The lattice parameter a of Te2C (Pa-3) is to be brought to 7.084 Å, within 0.040 Å, by varying the pressure. Each run is a rev-vdW-DF2 calculation in CP2K. Runs are possible only at the following settings: 0, 1.5, 3 and 6 GPa.

The first run, at 1.5 GPa, gives 7.274 Å. So far the value is too high, and pressure usually shortens the lattice parameters. Hence the next run uses 6 GPa. Result: 6.849 Å.

Drawing a straight line through the last two results puts the target near 3.5 GPa. The run at 3 GPa, the nearest setting, gives 7.090 Å. The target 7.084 Å is met within the tolerance, and the search ends.